# Locating the pressure that gives Re (hcp) a chosen mean nearest-neighbour distance

This brief seeks the pressure that brings the mean nearest-neighbour distance of Re (hcp) to 2.7275 Å within 0.0020 Å, using r2SCAN in VASP 6.6.1. Runs can be performed only at 0, 5, 10 and 15 GPa.

The search starts at 0 GPa, which gives 2.7431 Å. So far the value is too high. It is known that pressure usually brings the atoms closer together. Accordingly, 10 GPa is tried next and gives 2.7216 Å. A linear estimate from the last two runs puts the target near 7.3 GPa. The closest setting available, 5 GPa, gives 2.7322 Å. The search ends without a match. The target of 2.7275 Å falls between the results for neighbouring settings 5 GPa and 10 GPa, yet both miss the tolerance. 5 GPa comes closest, with 2.7322 Å, and linear interpolation puts the target near 7.2 GPa.